Determination of the strain along [100] under uniaxial stress at which MgCd3Se4 (Amm2) attains a prescribed transverse strain

The task is to find the strain along [100] under uniaxial stress at which the transverse strain of MgCd3Se4 (Amm2) reaches −0.487 %, within 0.100 %. This is answered by calculations with r2SCAN in VASP. Calculations can be carried out only at the following settings: -3, -1.5, +1.5 and +3 %.

Starting at −3 %, the calculation gives 1.040 %. It is known that a crystal that is stretched in one direction usually shrinks across it. As the value so far is too high, the next setting lies on the side this indicates, and the run at −1.5 % gives 0.527 %. A straight line through the last two runs reaches the target at about +1.5 %. The nearest available setting is +1.5 %, which gives −0.539 %. The target is thus met within the tolerance, and the search concludes after three runs.

A complete list of the runs, given in the order in which they were performed, is provided in the table below.

| strain (%) | transverse strain (%) |
|---|---|
| −3 | 1.040 |
| −1.5 | 0.527 |
| 1.5 | −0.539 |